### Minimum optical phonon frequency among crystals of space group Cm

This section looks for a minimum optical phonon frequency of 130.96 cm⁻¹, to within 4.00 cm⁻¹, among 12 crystals of space group Cm. The minimum optical phonon frequency of each candidate is computed separately with PET-OMat-S in UPET 0.3.1.

The following table gives each candidate with its bulk modulus, taken from earlier calculations.

```
candidate    bulk modulus (GPa)
In8SbP7                      53
Al5Ni2Cu2Ir                 140
Ti2Nb3CrN6                  260
Al5In2Sb5P2                  50
Al5InSb4As2                  51
Ta5VC2N4                    292
HfIn2WO7                    104
Nb3Co6CuW3                  219
ScAl2GaN4                   167
Si4PbC5                     177
Al3Ga3Bi2N4                  90
NbW2Si5Ge                   191
```

For crystals of space group Cm, earlier results indicate that the minimum optical phonon frequency is mostly higher where the bulk modulus is higher. The choice of candidates follows this. The search begins with NbW2Si5Ge. Its minimum optical phonon frequency is 120.37 cm⁻¹. This is too low, so a crystal with a higher bulk modulus is next: Nb3Co6CuW3, with a bulk modulus of 219 GPa. It gives 83.84 cm⁻¹. Against the rule of thumb, the value for Nb3Co6CuW3 departs from the target. The bulk modulus is therefore only a partial guide, and the search continues. Being below the target, this calls for a higher bulk modulus. Ta5VC2N4, at 292 GPa, gives 130.27 cm⁻¹. This crystal meets the target of 130.96 cm⁻¹ within the tolerance, and the search stops.